I now ask what thickness of a film with (110) faces brings the minimum direct gap of AlAs (zinc blende) to 1.360 eV, allowing a tolerance of 0.050 eV. To find out, I carried out a series of LDA calculations in SIESTA 5.4.2. Before these calculations, I relaxed the structures with a different method, PBE. Calculations are available only at the following settings: 6.1, 10.1, 14.2 and 18.2 Å.

A first calculation at 6.1 Å yields 0.535 eV. I began at one end of the range of settings, and the result there was too low. All remaining candidates lie on the opposite side, so the second run uses 14.2 Å. It gives 1.374 eV. The result falls within the tolerance, and two runs were enough to reach it.